The number of layers at which the ionisation energy of WS2 (P6_3/mmc) reaches 5.39 eV, within 0.03 eV, is determined from HSE06@PBE calculations performed with GPAW 26.7.0. All calculations were carried out on structures previously relaxed with rev-vdW-DF2. Only the settings 1, 2, 3 and 5 layers were accessible to the calculations.

At 5 layers, a value of 5.33 eV is obtained.

The value from the first run at an extreme setting was found to be too low, which left settings on one side only. 3 layers was taken next and gave 5.41 eV. This satisfies the target of 5.39 eV: at 3 layers, a value of 5.41 eV is obtained after two runs.